For LiBr (rock salt), we look for the shear strain between [001] and [110] at which the band gap equals 4.91 eV within 0.01 eV. Each run uses PBE in Elk 10.4.9. The setting must come from the list 0, +1.8, +3.6 and +5.4 %, as these are the only values at which a run is possible.

At +3.6 %, the starting point, the calculation yields 4.80 eV. This value is too low, and one run does not tell us which way to go, so we add a second run at +1.8 %. It gives 4.86 eV. Drawing a straight line through the last two results, we expect the target at about +0.3 %. The nearest setting we can use is 0 %, which yields 4.91 eV. This lies within the tolerance, and the search ends after three runs.